For ZrHfTi2O8 (Imm2), the biaxial strain in the (001) plane is sought at which the density equals 6.022 g/cm³ within a tolerance of 0.010 g/cm³. The density is calculated with PBEsol using Quantum ESPRESSO. Calculations are available only at -0.8, 0, +0.8 and +1.6 %.

The first run, at 0 %, gives 5.960 g/cm³. So far the result is too low. It is known that stretching a crystal usually lowers its density. The search therefore moves to -0.8 %, and the result there is 6.028 g/cm³. The result meets the target of 6.022 g/cm³ within the tolerance, so the search stops after two runs. If interpolated between the runs, a value of exactly 6.022 g/cm³ is obtained at approximately -0.729 %.